Among 10 crystals of space group I4_1/amd, one with a density of 6.87 g/cm³ is sought. The tolerance is 0.40 g/cm³. Candidates are calculated one after the other with PBEsol in the unnamed code.

For all candidates, the mean atomic mass is known in advance. The values follow.

```
candidate,mean atomic mass (u)
Zr,91
S,32
Hf,178
Ge,73
Ru,101
Pt,195
Tl,204
Cr,52
Sc,45
TiO2,27
```

Among crystals of space group I4_1/amd, a higher mean atomic mass mostly goes with a higher density. Earlier results show this. The choice of candidate follows from it. The opening candidate is Ru, with a result of 11.23 g/cm³. This lies above the target. The search moves to a lower mean atomic mass. The candidate is Sc (45 u), and it gives 3.17 g/cm³. The last two results define a straight line. It reaches the target at a mean atomic mass of roughly 71 u. Ge, at 73 u, is the nearest remaining crystal. It yields 6.57 g/cm³. Ge reaches the target of 6.87 g/cm³ with 6.57 g/cm³. That took three runs.